From a set of 11 crystals of two elements, a crystal with an effective electron mass of 0.352 mₑ, within 0.020 mₑ, is to be found by successive PBEsol calculations with Elk. All calculations were carried out on structures previously relaxed with PBE. For each candidate, the band gap obtained in earlier calculations is summarised in the table below.

```
candidate,structure,band gap (eV)
Cs3Sb,Fm-3m,0.532
Y2O3,P-3m1,4.072
AlN,wurtzite,3.949
CaS,rock salt,2.263
CaSe,rock salt,1.985
CaTe,rock salt,1.501
MgO,rock salt,4.407
CdSe,wurtzite,0.411
CdS,wurtzite,0.972
CaO,rock salt,3.556
Sn3As4,P-43m,0.314
```

Among crystals of two elements, a larger effective electron mass has mostly been found together with a larger band gap in earlier work. The selection is guided accordingly.

1. Calculation of the first candidate, CaS, gives 0.416 mₑ.
2. Since this result is too high, a crystal with a smaller band gap is selected next: CaSe, with 1.985 eV, which gives 0.391 mₑ.
3. A linear estimate from the last two results puts the target near a band gap of 1.551 eV. The nearest remaining candidate, CaTe, with 1.501 eV, yields 0.356 mₑ.

This result is within the tolerance, so this crystal was identified as the one sought.